The task: find the share of S replaced by Se at which ZrTaW2S8 (Pmm2) has a density of 7.489 g/cm³, within 0.080 g/cm³. We calculate with r2SCAN+D3(BJ) in VASP. Runs are available at 0, 12.5, 62.5, 75 and 100 % and at no other setting, so the answer must be one of these.

We begin at 0 %, which gives 6.414 g/cm³. Our first choice is the setting at one end of the range, and the result is too low. Only one side is left to search. We continue with 12.5 %, which gives 6.630 g/cm³. We fit a straight line to the last two runs and read off about 62 %. The run at 62.5 %, nearest to that, gives 7.434 g/cm³. This is within the tolerance, so the search stops here.